The task is to find, among 10 crystals of space group Cmmm, a crystal whose Debye temperature is 234.4 K within 20.0 K. The calculations use r2SCAN in VASP. They are done one candidate at a time.

The volume per atom of every candidate is known from earlier calculations. Here they are.

| candidate | volume per atom (Å³) |
|---|---|
| NbAl6Mo | 15.3 |
| Pb4TeSe3 | 30.8 |
| GeSnO4 | 10.7 |
| Ge4TeSe3 | 23.2 |
| Hg4TeSe3 | 24.9 |
| TaNbAl6 | 15.7 |
| ScWO4 | 11.7 |
| TaW | 16.8 |
| Sn4TeSe3 | 28.5 |
| AuPd3 | 15.6 |

For crystals of space group Cmmm, volume per atom and Debye temperature tend to move in opposite directions. A larger volume per atom mostly means a lower Debye temperature. This trend steers the search.

1. First candidate: NbAl6Mo, with a Debye temperature of 613.0 K.
2. Too high. The next choice is Sn4TeSe3, whose volume per atom is larger, at 28.5 Å³. Its result is 241.8 K.

This crystal is the one sought. The search took two runs.